At which biaxial strain in the (001) plane does the volume per atom of Ge4Se5S3 (C2) reach 28.4 Å³, within 0.1 Å³? We answer this with SevenNet-l3i5 calculations in SevenNet. For this question, the workflow performs runs at -2, -1, 0, +1 and +2 % and at no intermediate setting.

A first run at 0 % returns 27.9 Å³.

The current result is too low, and stretching a crystal usually gives it more volume. The next run therefore uses +1 % and yields 28.4 Å³. The result matches the target of 28.4 Å³ within the tolerance, and the search stops after two runs.